**Tuning the lattice parameter a of NaO3 (I4/mcm) by share of Na replaced by Rb**

The target is a lattice parameter a of 8.17 Å for NaO3 (I4/mcm), with a tolerance of 0.05 Å. The setting varied is the share of Na replaced by Rb. Each run uses SevenNet-l3i5 in SevenNet 0.13.0. Runs were possible only at the settings 0, 25, 75 and 100 %.

The first run, at 100 %, gives 9.16 Å. Since the first setting lies at one end of the range, a result that is too high leaves only one side open. The search moves to 75 %. This run gives 8.99 Å. The target has not yet been reached in this direction. We go on to 0 %. The result is 8.17 Å. This is close enough to the target value of 8.17 Å. The search therefore ends.